Pressure as a control on the lattice parameter b of TiNbGe2 (Cmmm)

This section traces a search for the pressure at which the lattice parameter b of TiNbGe2 (Cmmm) equals 4.661 Å, within 0.008 Å, based on MACE-MPA-0 calculations performed in MACE. No settings other than 0, 2.5, 5, 7.5 and 10 GPa were considered in the runs.

The first run, at 2.5 GPa, gives 4.738 Å.

The current value is too high, and the physics offers a clear guide here: pressure usually shortens the lattice parameters. Following this, the search turns to 7.5 GPa, where the value is 4.663 Å.

The value falls within the tolerance, and the search stops here, having used two runs.